Search over pressure for Al4GaAsP4 (R3m). Goal: minimum direct gap 2.088 eV ± 0.010 eV. Each run uses LDA in CP2K. Runs are available only at 0, 2, 4, 6 and 8 GPa.

The search begins at 0 GPa, with a result of 1.784 eV. The first run used the setting at one end of the range, and its value came out too low. That leaves only the settings on one side, so 2 GPa is tried next. It gives 1.879 eV.

By a linear estimate the target lies at about 6.4 GPa. The next run is at the nearest available setting, 6 GPa: 2.046 eV. The step was in the right direction but too small. At 8 GPa, further along, the result is 2.119 eV. The search stops with no accepted setting. The results for 6 GPa and 8 GPa, which are neighbouring settings, enclose the target of 2.088 eV, but both miss the tolerance. 8 GPa gives the nearest value, 2.119 eV. A linear estimate places the target near 7.2 GPa.